Which of 10 films that contain phosphorus has an electron affinity of 3.962 eV, within 0.030 eV? The electron affinity is calculated with AM05 in SIESTA, one candidate at a time. Structures were not relaxed with the method used here but earlier, with PBEsol.

Before starting, look at the band gap of the candidates, which earlier calculations provide:

| candidate | crystal structure | film | band gap (eV) |
|---|---|---|---|
| Al2GaP2N(100) | Imm2 | 9.0 Å | 0.81 |
| BP(10-10) | wurtzite | 11.0 Å | 0.49 |
| Ga3P2N(10-10) | – | 10 Å, N at the surface | 0.87 |
| In6SbAs3P2(10-10) | P31m | 6.4 Å | 1.01 |
| Ga3AsP2(10-10) | – | 10 Å, As at the surface | 1.00 |
| AlInP2(11-20) | R3m | 4.0 Å | 2.04 |
| Ge2PNO(010) | Cc | 6.2 Å | 1.32 |
| AlP(10-10) | wurtzite | 6.7 Å | 1.78 |
| Sr2Zn2AsPF2(100) | – | 8 Å, P at the surface | 1.46 |
| GaP(10-10) | – | 10 Å, P at the surface | 1.39 |

Earlier results for films that contain phosphorus show that those with a larger band gap mostly have a smaller electron affinity, and this guides the choice.

The search begins with Ga3AsP2(10-10), whose electron affinity is 3.655 eV.

The result is too low, so the search moves to a smaller band gap. For Al2GaP2N(100), with 0.81 eV, the value is 4.199 eV.

A straight line through the last two results puts the target at a band gap of about 0.89 eV. Among the candidates left, Ga3P2N(10-10) comes nearest (0.87 eV), and it gives 4.046 eV.

Here the search comes to an end without finding a suitable crystal. Based on the results and on the rule used to choose candidates, a band gap between 0.87 eV and 1.00 eV would be needed, but none of the untried candidates has one. For reference, the closest result was for Ga3P2N(10-10), at 4.046 eV.